### Required biaxial strain in the (001) plane for a target maximum zone-centre phonon frequency without LO shift in Ti3Au (Pm-3n)

This memo tracks a search on Ti3Au (Pm-3n). The biaxial strain in the (001) plane is varied until the maximum zone-centre phonon frequency without LO shift is 311.96 cm⁻¹ within 0.40 cm⁻¹. All runs use PBEsol in VASP. The run grid is fixed at -0.8, 0, +0.8 and +1.6 %. Points between these settings cannot be run.

The first run is at 0 %. It gives 317.55 cm⁻¹.
Above target. We try +1.6 % to learn which way to move. It gives 312.21 cm⁻¹.
The target was 311.96 cm⁻¹. This result is within the tolerance, so the search stops.